Finding the biaxial strain in the (010) plane that gives NiPtSiGe (Pm) a chosen density

The task: find the biaxial strain in the (010) plane at which NiPtSiGe (Pm) has a density of 10.174 g/cm³, to within 0.020 g/cm³. We compute with PBE in the unnamed plane-wave code. The set of possible settings consists of -2, -1, 0, +1 and +2 % and nothing in between.

At 0 %, the first calculation yields 10.084 g/cm³. The current result is too low. We use the fact that stretching a crystal usually lowers its density and choose −2 % as the next setting. This run gives 10.255 g/cm³.

A linear estimate puts the target at about −1.1 %. The closest available setting is −1 %, which yields 10.167 g/cm³. This matches the target 10.174 g/cm³ within the tolerance, so no further run is needed. The search uses three runs.